### Adjustment of biaxial strain in the (10-10) plane to reach the required mean nearest-neighbour distance of Rh2O3 (R-3c)

The task was to find the biaxial strain in the (10-10) plane at which the mean nearest-neighbour distance of Rh2O3 (R-3c) reached 2.0227 Å, within 0.0010 Å. This was determined with MACE-MPA-0+D3(BJ) calculations in MACE 0.3.16. Runs were restricted to -1.5, -0.75, 0, +0.75 and +1.5 %.

The first run, at 0 %, gave 2.0412 Å. It was known that stretching a crystal usually moves its atoms apart. As the current value was too high, the search moved to -1.5 %, which gave 2.0232 Å. This was within the tolerance, and the search ended after two runs.